Ga3InN4 (P-4m2): steering its mean nearest-neighbour distance with the biaxial strain in the (001) plane

For Ga3InN4 (P-4m2), the goal is a mean nearest-neighbour distance of 1.9973 Å, with a tolerance of 0.0010 Å. The setting to vary is the biaxial strain in the (001) plane, and each run is a SevenNet-l3i5 calculation in SevenNet. The available runs cover -1.2, 0, +1.2 and +2.4 % and nothing in between.

The search opens at 0 %, where the result is 2.0048 Å.
So far the result is too high, and stretching a crystal usually moves its atoms apart. That points the search toward -1.2 %, where the value becomes 1.9977 Å.
This result falls inside the tolerance, and the search stops here.